The aim is to identify, among 12 crystals that contain sulfur, one with a band gap of 2.358 eV (within 0.100 eV), calculating candidates one after another with DD-RSH-CAM in VASP. Prior to computing the properties, each structure was relaxed with HSE06.

Below, the candidates are listed together with their mean atomic mass, which is known beforehand.

\begin{tabular}{lr}
\hline
candidate & mean atomic mass (u) \\
\hline
AgGaS2 (P3m1) & 60.43 \\
Mg2Cd3S5 (I-4m2) & 54.61 \\
AlAgS2 (I-42d) & 49.74 \\
CaMg2S3 (P-3m1) & 30.81 \\
Ga2SiS (I-42d) & 49.90 \\
MgS (wurtzite) & 28.18 \\
PbS2 (Fd-3m) & 90.44 \\
In2S3 (R-3c) & 65.16 \\
SnS2 (I-42d) & 60.94 \\
Mg2TeS (Cm) & 52.07 \\
Ca2Mg4Se3S3 (P2/m) & 42.54 \\
Mg2ScCuS4 (I-42m) & 35.67 \\
\hline
\end{tabular}

Among crystals that contain sulfur, a higher mean atomic mass has mostly gone with a smaller band gap in earlier results, and the choice of candidates follows this trend. The first candidate is Mg2ScCuS4 (I-42m), with a calculated band gap of 4.047 eV. Too high. A crystal with a higher mean atomic mass is chosen, SnS2 (60.94 u), and gives 3.679 eV. The value lies above the target. The search therefore moves to PbS2, whose mean atomic mass of 90.44 u is higher, and obtains 1.376 eV. Since the value is below the target, the next choice is In2S3, whose mean atomic mass is lower at 65.16 u. The result is 1.468 eV. No crystal meeting the criterion was found. Taken together, the computed results and the search rule place the required mean atomic mass between 60.94 u and 65.16 u, and none of the candidates not yet computed lies in this window. The nearest value obtained was 1.468 eV, for In2S3.